Among 14 crystals that contain antimony, we look for a shear modulus of 17 GPa with a tolerance of 1 GPa. The shear modulus of each candidate is calculated with PET-OMat-S in UPET 0.3.1, one at a time. The table below lists the volume per atom for each candidate. These values come from earlier calculations.

```
candidate,structure,volume per atom (Å³)
AlIn3SbN3,Pm,17.827
Al3GaSbAs3,R3m,25.190
Ga5Sb4As,R3m,28.776
Ga2Pd3Sb2,C2/m,20.288
In4BSb5,R3m,32.784
BaCd2Sb2,P-3m1,33.661
NaCdSb,P4/nmm,28.438
Al5Sb2As2P,Cm,25.404
CdCo2Sb2P6O24,R-3,12.999
ZnSiSb2,R3m,28.698
AlGa5SbAs5,P3m1,24.768
AlGaSbN,Pmc2_1,18.641
In4BiSbP2,Pmm2,32.060
Al2Ga2SbAs3,Cm,25.125
```

To decide which candidate to try, we use what is known about crystals that contain antimony. Earlier results show that those with a larger volume per atom mostly have a lower shear modulus.

Candidate 1 is AlGaSbN, with a calculated shear modulus of 27 GPa.

To lower the result, we choose a larger volume per atom. The candidate AlGa5SbAs5 (24.768 Å³) gives 34 GPa.

Here the rule of thumb fails. The result for AlGa5SbAs5 moved away from the target, so the volume per atom is not the whole story. We keep searching. To lower the result, we choose a larger volume per atom. The candidate BaCd2Sb2 (33.661 Å³) gives 15 GPa.

Linear estimate from the last two results: volume per atom about 32.725 Å³. The nearest remaining candidate, In4BSb5 at 32.784 Å³, gives 17 GPa.

This matches the target of 17 GPa within the tolerance, so this crystal is the one we are looking for.